Which pressure brings the volume per atom of Mg4As2O9 (P-3) to 9.89 Å³, within 0.02 Å³, was established by successive PBE calculations with the unnamed plane-wave code. Only the settings 0, 2, 4, 6 and 8 GPa can be examined, as the runs are restricted to these values.

At 0 GPa, the initial run yields 10.16 Å³.

Because pressure lowers the volume per atom, a result that is too high points to the side of the range where 2 GPa lies, and the run at that setting gave 10.02 Å³.

A straight line through the last two results reaches the target at about 3.9 GPa. The nearest available setting is 4 GPa, which gives 9.90 Å³.

That result falls within the tolerance, which brought the search to an end.